The aim was to find the share of I replaced by Cl for which the band gap of ZnTl2I4 (P2_1) equals 2.946 eV within 0.050 eV. All runs used PBE in VASP. Calculations are available only at the following settings: 0, 25, 50, 75 and 100 %.

An initial calculation at 75 % yields 3.578 eV. The result is too high. Because one run does not reveal the trend, a further calculation at 100 % was carried out, giving 3.975 eV. A linear estimate from the last two results places the target near 35 %. At the closest available setting, 25 %, we obtain 3.120 eV. The straight line through the last two points meets the target at roughly 10 %. We therefore ran 0 %, the nearest available setting, and obtained 2.958 eV. The search concludes at 0 %, whose value of 2.958 eV meets the target.